**Search over pressure for a target minimum direct gap in KAg2PS4 (I-42m)**

The aim here is to find the pressure at which the minimum direct gap of KAg2PS4 (I-42m) reaches 2.0 eV within 0.1 eV, using HSE06@PBE calculations in GPAW 26.7.0. Before these calculations, all structures were relaxed with PBEsol. Runs are available at 0, 2, 4 and 6 GPa and at no other settings, which means the setting in question can only be one of these.

The search begins at 0 GPa, where the result is 2.8 eV. The first run sat at one end of the available settings, and its value came out too high. That left settings on one side only, so the search moved to 4 GPa, which gave 2.2 eV.

Drawing a straight line through the two most recent points puts the target at roughly 5.3 GPa, and the run at 6 GPa, the nearest available setting, yields 2.0 eV. That is close enough to 2.0 eV to fall within the tolerance, and no further runs were needed.